### A target band gap among crystals that contain selenium

Among 15 crystals that contain selenium, which one reaches a band gap of 0.93 eV within 0.10 eV? The band gap is calculated for a single candidate at a time, using PBEsol in Quantum ESPRESSO 7.5.

Before starting, we gather the formation energies of the candidates from earlier calculations, as shown in the table below.

\begin{tabular}{lr}
\hline
candidate & formation energy (eV/atom) \\
\hline
Zr4CuAuSe8 (F-43m) & -1.06 \\
MgCd7Se8 (P3m1) & -0.64 \\
MgSnSeS (R3m) & -0.85 \\
PbSeO3 (P2\_1/m) & -1.09 \\
VMoSe5 (I4mm) & 0.00 \\
NbSe2F (P2\_12\_12\_1) & -1.14 \\
Al2SeS2 (Imm2) & -0.96 \\
Pd4Se (P-42\_1c) & -0.17 \\
BaSeS (Cc) & -1.43 \\
Cd5TeSe2S2 (I-4m2) & -0.53 \\
La4SeSO4 (P2/m) & -3.19 \\
NaIn2CuTe2Se2 (C2) & -0.44 \\
KSe3Cl (R3m) & -0.41 \\
CaY2Se4 (P2/m) & -1.93 \\
TaNbSe5 (Cm) & -0.37 \\
\hline
\end{tabular}

For crystals that contain selenium, earlier results suggest that the band gap is mostly smaller where the formation energy is higher. We let this guide the search. We start with Zr4CuAuSe8, which gives 0.00 eV. The value is too low. CaY2Se4 has a lower formation energy, namely −1.93 eV/atom, so it comes next, giving 0.99 eV. This crystal meets the target of 0.93 eV within the tolerance, which ends the search after two runs.